This section follows a search through 13 crystals of space group P-6m2 for a density of 1.3 g/cm³, with a tolerance of 0.2 g/cm³, where each candidate was calculated in turn with PBE in VASP 6.6.1. Known values of the mean atomic mass for all candidates are collected in the following table.

| candidate | mean atomic mass (u) |
|---|---|
| Al2BAs2 | 42.92 |
| Pd | 106.42 |
| Zr2TeSe | 97.25 |
| Sc2As3Se3 | 68.95 |
| Zr2B3 | 42.98 |
| MgTiN | 28.73 |
| TaSi2 | 79.04 |
| Be3Te2S | 52.38 |
| AlH6 | 4.72 |
| Hf5C3 | 116.06 |
| MoSi3 | 45.05 |
| Zr5Cl | 81.93 |
| SiF2 | 22.03 |

Since earlier results for crystals of space group P-6m2 mostly pair a higher mean atomic mass with a higher density, candidates were chosen with this in mind.

The search begins with Sc2As3Se3, which gives a density of 4.6 g/cm³. Since the result lies above the target, the next candidate has a lower mean atomic mass. It is MgTiN, at 28.73 u, and it gives 3.5 g/cm³. To bring the value down, the search moves to a lower mean atomic mass and takes AlH6 (4.72 u), which gives 1.2 g/cm³. This is the crystal that was sought, and the search ends here.